This section finds the biaxial strain in the (001) plane giving Mg5CdO6 (C2/m) a minimum direct gap of 4.39 eV, within 0.01 eV, using HSE06@PBE calculations in GPAW. Input structures: relaxed with PBEsol. The data set contains runs at -0.75, 0, +0.75 and +1.5 % and at no other settings.

The first run, at 0 %, gives 4.55 eV. Too high. To find the direction, the next run is made at +1.5 %, giving 4.39 eV. This is within the tolerance, and the search ends.